# Exercise: choosing among crystals of space group P6_3/mmc that contain silicon by density of states near the Fermi level

Among 9 crystals of space group P6_3/mmc that contain silicon, we seek a density of states near the Fermi level of 0.41 states/eV per atom, within 0.01 states/eV per atom. Each trial is one PBE calculation in FLEUR MaX-R8.1.

The candidates, with their known mean atomic mass:

| candidate | mean atomic mass (u) |
|---|---|
| PdPtSi | 110 |
| Ir2Si | 138 |
| Pt2Si3 | 95 |
| NiPtSi | 94 |
| Pt2Si | 139 |
| PdSi2 | 54 |
| CoPtSi | 94 |
| Co2Si | 49 |
| Ni2Si | 48 |

Earlier results for crystals of space group P6_3/mmc that contain silicon show mean atomic mass and density of states near the Fermi level mostly moving in opposite directions: a higher mean atomic mass, a lower density of states near the Fermi level. The next candidate is chosen accordingly.

The first candidate is NiPtSi, with a density of states near the Fermi level of 0.56 states/eV per atom.

This is too high, so a crystal with a higher mean atomic mass comes next: Ir2Si, with a mean atomic mass of 138 u. It gives 0.50 states/eV per atom.

Since the value is too high, Pt2Si follows, its mean atomic mass being higher at 139 u. It yields 0.41 states/eV per atom.

So Pt2Si is the crystal sought: 0.41 states/eV per atom, found after three runs.